**Adjusting biaxial strain in the (001) plane to reach a target volume per atom for ZrHfTi2Mo2N6 (Pm)**

The aim here is to find the biaxial strain in the (001) plane for which ZrHfTi2Mo2N6 (Pm) has a volume per atom of 10.89 Å³, to within 0.02 Å³. Calculations were carried out with VASP at the PBE level. Runs are available at -2, -1, 0, +1 and +2 % and at no other settings.

A calculation at 0 % gives a value of 10.64 Å³. Because stretching a crystal usually gives it more volume, a result that is too low points towards +1 %. The calculation at that setting gives 10.76 Å³.

The last two values, joined by a straight line, point to about +2.1 %. Since +2 % is the closest available setting, it was used next and gives 10.89 Å³. With the target of 10.89 Å³ now matched within the tolerance, the search ends after three runs.